Finding the share of Ni replaced by Pd that gives Ni7Pt (C2/m) a chosen lattice parameter c

At which share of Ni replaced by Pd does the lattice parameter c of Ni7Pt (C2/m) reach 4.3866 Å, within 0.0040 Å? Calculations with PET-OMat-S in UPET answer this. The available settings are 0, 3.57, 7.14 and 14.29 %, and no others can be run.

At 14.29 %, the first value is 4.4485 Å.

The result of the first run, taken at an end of the available settings, is too high. This leaves the settings on one side only. With 3.57 %, the calculation gives 4.3967 Å.

A straight line through the last two runs reaches the target at about 1.5 %. The nearest available setting is 0 %, which gives 4.3787 Å.

Both 0 % and 3.57 % fall outside the tolerance, although the target of 4.3866 Å lies between their results. They are neighbours, so no setting remains between them. The nearest result is that of 0 %, 4.3787 Å. A straight line through the two results meets the target near 1.6 %.